# A target density among crystals of three elements

The task is to identify which of 12 crystals of three elements reaches a density of 7.6 g/cm³ within 0.2 g/cm³. Calculations with PBEsol in VASP 6.6.1 treat one candidate at a time.

Each candidate's mean atomic mass is known in advance and appears in the following table.

```
candidate         structure  mean atomic mass (u)
Cu6AgPt               P-6m2                 85.53
ZrTi2O6                  C2                 31.44
HfSiS4                 Cmmm                 55.80
SrSnO3                 Imma                 50.87
SrAl2Te4               I422                 93.14
In4Sb3N                  Cm                104.82
Mg3ZnF8                Immm                 24.19
NaGeI3     cubic perovskite                 95.26
MgSnSe2               P-6m2                 75.24
ZrHf3Se8              P-42m                104.87
HfSnO4             P2_12_12                 60.20
CaCN2                 I-42d                 20.03
```

For crystals of three elements, earlier results indicate that the mean atomic mass and the density mostly rise together: a higher mean atomic mass tends to accompany a higher density. The choice of candidates follows this.

For Mg3ZnF8, the first candidate, the calculation gives 3.6 g/cm³.

Because the result is too low, MgSnSe2 is calculated next. Its mean atomic mass of 75.24 u is higher, and it yields 4.3 g/cm³.

The result lies below the target. The search therefore moves to ZrHf3Se8, whose mean atomic mass is higher at 104.87 u, and obtains 7.6 g/cm³.

With this result the search for a crystal matching 7.6 g/cm³ is complete.